Runs with PBEsol in Quantum ESPRESSO 7.5 were used to locate the biaxial strain in the (0001) plane at which the volume per atom of VCr3Si4 (R3) equals 12.28 Å³ to within 0.02 Å³. The set of possible settings is fixed: 0, +0.8, +1.6 and +2.4 %.

A first calculation at +0.8 % returns 12.16 Å³. So far the value is too low. The next setting follows from the fact that stretching a crystal usually gives it more volume, which points to +2.4 %. Its result is 12.41 Å³. Linearly, the last two runs point to about +1.57 %. The nearest setting is +1.6 %, and the calculation there gives 12.29 Å³. The search ends at +1.6 %, where the value of 12.29 Å³ meets the target. It needed three runs.